**Matching a prescribed bulk modulus within a set of crystals with the rock-salt structure**

This section seeks, among 12 crystals with the rock-salt structure, one whose bulk modulus is 240.17 GPa within 7.00 GPa. Each candidate is calculated in turn with RPBE in GPAW 26.7.0. Listed in the following table is the mean nearest-neighbour distance of each candidate, as obtained in earlier calculations.

| candidate | mean nearest-neighbour distance (Å) |
|---|---|
| LaP | 3.051 |
| AlP | 2.552 |
| LaBi | 3.363 |
| AlAs | 2.671 |
| GeC | 2.200 |
| SiC | 2.043 |
| TaC | 2.248 |
| ScN | 2.269 |
| AlSb | 2.899 |
| GaAs | 2.722 |
| GaP | 2.606 |
| InAs | 2.898 |

As earlier results for crystals with the rock-salt structure show, those with a larger mean nearest-neighbour distance tend to have a lower bulk modulus, which serves as a guide in choosing candidates.

For LaBi, the first candidate, the bulk modulus comes out as 43.92 GPa. Next comes AlP, chosen for its smaller mean nearest-neighbour distance of 2.552 Å because the last result was too low, and it yields 98.75 GPa. Since the value is too low, a crystal with a smaller mean nearest-neighbour distance is chosen next. This is SiC, with 2.043 Å, and it gives 240.71 GPa. The tolerance is satisfied, which identifies this crystal as the one the search was looking for.